For MoB2 (P6/mmm), the share of Mo replaced by Ti is varied until the bulk modulus reaches 322 GPa within 3 GPa, with each run calculated by PBEsol in Quantum ESPRESSO. The choice is limited to 0, 33.3, 66.7 and 100 %, because runs were possible only at these settings.

We start at 100 %, which gives 265 GPa.
With the first run at the limit of the range and its value too low, only the settings on the far side were left to try. 66.7 % came next and gave 288 GPa.
The last step was in the right direction but too short. Continuing to 33.3 % gives 296 GPa.
The value approached the target but did not reach it, so 0 % is tried next and gives 321 GPa.
The result lies close enough to 322 GPa to count as a match, and the search stopped here.

All of these runs are collected in the following table in the order they were carried out.

```
share replaced (%)  bulk modulus (GPa)
100                                265
66.7                               288
33.3                               296
0                                  321
```